Here the goal is an in-plane stress of 3.7 GPa for WMoO6 (P4/nmm), within 0.4 GPa, and the setting to vary is biaxial strain in the (001) plane. All runs use SevenNet-l3i5 in SevenNet 0.13.0. The available runs are at -1, -0.5, +0.5 and +1 %, and computing at any other setting was not possible.

A first run at +0.5 % yields 1.9 GPa.

Here the physics helps: more stretching needs more tensile stress. With the current value too low, the search moves to +1 %, giving 3.9 GPa.

That is within tolerance of the target, so the search stops here.

Between the runs, an interpolation puts exactly 3.7 GPa at roughly +0.950 %.